Of 12 crystals of four elements, which reaches a minimum direct gap of 2.02 eV, within 0.10 eV? Calculations with PBEsol in VASP 6.6.1 answer this, one candidate at a time.

Earlier calculations provide the mean nearest-neighbour distance listed below for each candidate.

| candidate | structure | mean nearest-neighbour distance (Å) |
|---|---|---|
| Ba2SrP2O8 | R-3m | 1.782 |
| BaBiAsO6 | P312 | 1.987 |
| MgCd3Se2S2 | R3m | 2.547 |
| MgCdTeSe | P3m1 | 2.641 |
| LiH2BrO | Cmcm | 1.459 |
| AlGa7As5P3 | Cm | 2.393 |
| Hf2SiSnO8 | Pmmm | 1.957 |
| KLi4NbO5 | P-1 | 1.985 |
| ZrSi2GeO8 | I-4 | 1.722 |
| Sr2ZrHfO6 | Fm-3m | 2.222 |
| AlGa4AsP4 | R3m | 2.365 |
| CsPbBrCl2 | P4/mmm | 3.066 |

Earlier results for crystals of four elements show that a larger mean nearest-neighbour distance mostly goes with a smaller minimum direct gap. This guides the choice of candidates.

For Ba2SrP2O8, the first candidate, the minimum direct gap is 5.53 eV. Too high. Next is a crystal with a larger mean nearest-neighbour distance: MgCdTeSe, at 2.641 Å. It gives 0.77 eV. Following a linear estimate, the target should lie at a mean nearest-neighbour distance of about 2.415 Å. No remaining crystal is closer to this than AlGa7As5P3, at 2.393 Å. Its result is 0.91 eV. The value lies below the target, so BaBiAsO6 is chosen for its smaller mean nearest-neighbour distance, 1.987 Å. It yields 1.80 eV. Drawing a straight line through the two most recent results points to a mean nearest-neighbour distance of roughly 1.887 Å. Among the candidates left, Hf2SiSnO8 lies closest, at 1.957 Å, and its calculation returned 1.98 eV. That is close enough to the target, and this crystal is the one looked for.